The question addressed here is what pressure gives BaSrRu2O6 (Fm-3m) a density of 7.056 g/cm³, allowing a deviation of 0.020 g/cm³. It is answered by calculations with PBE in Quantum ESPRESSO 7.5. Results can be obtained at 0, 2, 4 and 8 GPa, but not at intermediate or further settings.

The search begins at 0 GPa, where the result is 6.756 g/cm³. So far the value is too low. It is known that pressure raises the density. The search therefore continues with 4 GPa, and the result is 6.914 g/cm³. Fitting a straight line to the two most recent points suggests about 7.6 GPa. The closest setting that can be used is 8 GPa, where the result is 7.059 g/cm³. The tolerance is satisfied with this run, which concludes the search after three runs.

The runs described above are listed below in the order in which they were carried out.

```
pressure (GPa)  density (g/cm³)
0                         6.756
4                         6.914
8                         7.059
```